## Ionisation energy among films that contain indium

Goal: among 14 films that contain indium, find one with an ionisation energy of 4.8 eV, within 0.1 eV. Ionisation energy is calculated one candidate at a time with LDA in CP2K.

Band gap of the candidates, from earlier calculations:

| candidate | crystal structure | film | band gap (eV) |
|---|---|---|---|
| InAgSe2(110) | I-42d | 6.4 Å | 1.15 |
| Al5Ga3In2N10(11-20) | – | 8 Å, In at the surface | 1.42 |
| In3As2P(100) | C2 | 6.3 Å | 0.30 |
| ScInN2(001) | I4_1/amd | 9.1 Å | 0.24 |
| InN(110) | zinc blende | 7.1 Å | 0.63 |
| GaInSbN(11-20) | R3m | 3.9 Å | 1.48 |
| In3SbAsP(100) | Imm2 | 4.3 Å | 0.97 |
| AlIn3As4(010) | Cm | 6.3 Å | 0.32 |
| AlGa2In2As5(010) | Cm | 6.1 Å | 0.23 |
| GaInSbP(11-20) | P3m1 | 8.4 Å | 0.93 |
| Al3InBAs5(11-20) | R3m | 7.9 Å | 0.92 |
| GaInSeS(100) | Pmn2_1 | 5.8 Å | 0.60 |
| In2AsP(11-20) | P3m1 | 8.4 Å | 1.26 |
| In2SbAs(110) | I-42d | 6.7 Å | 0.15 |

Among films that contain indium, earlier results link a larger band gap to a higher ionisation energy in most cases. The search uses this to pick the next candidate.

1. GaInSbN(11-20) is run first and gives 5.3 eV.
2. The result is above target, so Al3InBAs5(11-20), with a smaller band gap of 0.92 eV, is next. It gives 5.2 eV.
3. Result too high. Next candidate AlIn3As4(010), band gap 0.32 eV, smaller than before. Result 5.1 eV.
4. This is too high, so a crystal with a smaller band gap comes next: In2SbAs(110), whose band gap is 0.15 eV. It gives 4.8 eV.

This crystal meets the target within tolerance. The search stops here.